We want to find the share of Ge replaced by C at which SiGeO4 (C222_1) has a band gap of 4.289 eV, to within 0.030 eV, using PBE in the unnamed plane-wave code. The calculations can only be carried out at 0, 25, 50, 75 and 100 %, so the answer has to come from among these settings.

Starting from 100 %, the result is 6.383 eV. The first run used the setting at the very end of the range, and its result came out too high. That leaves only the settings on one side of it, so the next run used 75 %, which gave 5.149 eV. The linear estimate from the last two runs is about 58 %. The closest setting we can use is 50 %, which yields 4.508 eV. The last step went the right way but not far enough, so the next run goes further, to 25 %. It gives 4.291 eV. This lies within the tolerance of the target, so the search ends here, after four runs.